**Selecting among films that contain aluminium by ionisation energy**

Which of 14 films that contain aluminium has an ionisation energy of 5.624 eV, within 0.050 eV? To answer this, the ionisation energy is calculated for one candidate at a time with PBEsol in VASP.

Previous calculations give the band gap for each of the candidates. These values are set out in the table that follows.

\begin{tabular}{lrrr}
\hline
candidate & crystal structure & film & band gap (eV) \\
\hline
Al2InP3(11-20) & P3m1 & 4.0 Å & 2.05 \\
ScAl2Ga3N6(10-10) & P31m & 9.7 Å & 2.28 \\
AlInAsP(010) & Cc & 8.2 Å & 1.27 \\
Al3As2P(100) & I-4m2 & 4.0 Å & 1.89 \\
AlN(110) & zinc blende & 6.2 Å & 2.49 \\
AlB3P2N2(010) & Cm & 7.6 Å & 0.71 \\
LiAlBr4(100) & Cmmm & 12.6 Å & 0.55 \\
GaAlN2(010) & Pmc2\_1 & 10.9 Å & 2.28 \\
AlBSbAs(11-20) & R3m & 7.7 Å & 0.55 \\
LiAlF4(110) & P-43m & 8.8 Å & 6.61 \\
Al2Ga3As5(11-20) & R3m & 8.0 Å & 0.94 \\
Al2AsP(11-20) & P3m1 & 9.8 Å & 1.60 \\
Al6SbAs2P3(100) & C2 & 18.0 Å & 0.70 \\
Sc2AlN3(10-10) & P-3m1 & 10.7 Å & 0.95 \\
\hline
\end{tabular}

Previous work on films that contain aluminium shows that a larger band gap usually goes with a higher ionisation energy. Within films that contain aluminium, this serves as a guide when choosing which candidate to calculate.

The first calculation, for AlBSbAs(11-20), yields 4.990 eV. This is too low, so the next candidate has a larger band gap: AlInAsP(010), with 1.27 eV. It gives 5.356 eV. Joining the last two results by a straight line gives a band gap of about 1.80 eV for the target. Al3As2P(100), with 1.89 eV, is the closest of those remaining and gives 5.707 eV. The last two results, taken on a straight line, point to a band gap of about 1.74 eV. Of those still untried, Al2AsP(11-20) (1.60 eV) lies closest, and it gives 5.596 eV. The search therefore ends here, after four runs, with this crystal as the answer.